We want the mean nearest-neighbour distance of BaTiO3 (P6_3/mmc) to come to 2.1435 Å, give or take 0.0020 Å, and we look for the shear strain between [0001] and [1-100] that does this. Each run is a PBE calculation in Quantum ESPRESSO 7.5. Keep in mind that runs are possible only at 0, +2.25, +4.5 and +6.75 %.

The starting run at 0 % comes out at 2.1586 Å.

With the first run at one end of the range giving too high a value, the search can only continue toward the other end. The next step is +4.5 %, which yields 2.1254 Å.

The linear estimate from the two latest results is about +2.0 %. The closest setting to that is +2.25 %, which gives 2.1432 Å.

Since this lies within the tolerance, we stop here.

The following table summarises the runs discussed so far, from first to last.

| strain (%) | mean nearest-neighbour distance (Å) |
|---|---|
| 0 | 2.1586 |
| 4.5 | 2.1254 |
| 2.25 | 2.1432 |